Here the question is which of 11 crystals of space group Cm has a Debye temperature of 280 K, within 8 K. To answer it, I calculate the Debye temperature with PET-OMat-S in UPET, one crystal at a time.

For every candidate I already know the mean atomic mass, as the following table shows.

| candidate | mean atomic mass (u) |
|---|---|
| GeSnAsP | 74.31 |
| Ag4TeSe3S2 | 86.01 |
| HfW2SnN4O4 | 65.41 |
| GeSn3C2 | 75.46 |
| Si7Ge4Sn | 50.49 |
| Si5Sn2C3 | 41.39 |
| FeCo3Si2 | 48.14 |
| Au4AsP5 | 101.77 |
| Si10GeC | 30.46 |
| Al5InSb4As2 | 73.88 |
| Al2Ga3Sb3N2 | 65.64 |

Within crystals of space group Cm, the earlier data show that a higher mean atomic mass usually means a lower Debye temperature. This guides which crystal I look at next.

My first calculation is for Si7Ge4Sn, and it gives 425 K.

Since the value is too high, I choose a crystal with a higher mean atomic mass, namely GeSnAsP at 74.31 u. Its result is 264 K.

If I draw a straight line through the last two results, the target falls at a mean atomic mass of about 71.94 u. The closest remaining candidate is Al5InSb4As2, at 73.88 u, and it yields 282 K.

So this is the crystal the search was after, and I stop here.